We look for the biaxial strain in the (001) plane at which Ba2TiSnO6 (P4/mmm) has a density of 6.635 g/cm³, within 0.010 g/cm³, and run PBEsol calculations in GPAW to find it. The workflow accepts only 0, +0.8, +1.6 and +2.4 % as settings, so the answer has to come from this list.

The first run, at +1.6 %, gives 6.559 g/cm³. With the value too low, we turn to +0.8 %, because stretching a crystal usually lowers its density. This run gives 6.630 g/cm³. With 6.630 g/cm³ at +0.8 %, the search ends after two runs.